This section determines the strain along [100] under uniaxial stress at which the density of states near the Fermi level of Sc3Ta3Al2N2 (Amm2) reaches 0.553 states/eV per atom, within 0.005 states/eV per atom, using PBEsol calculations in Quantum ESPRESSO. Calculations are available only at the settings 0, +1, +2 and +3 %.

At +3 %, the initial run gives 0.650 states/eV per atom. The value from the first run, made at the end of the available range, is too high. The search accordingly moves to the settings that remain on one side, beginning with +1 %, which gives 0.591 states/eV per atom. Following a straight line through the two latest results leads to about -0.3 %. The nearest setting, 0 %, produces 0.556 states/eV per atom. This is within the tolerance, and the search ends after three runs.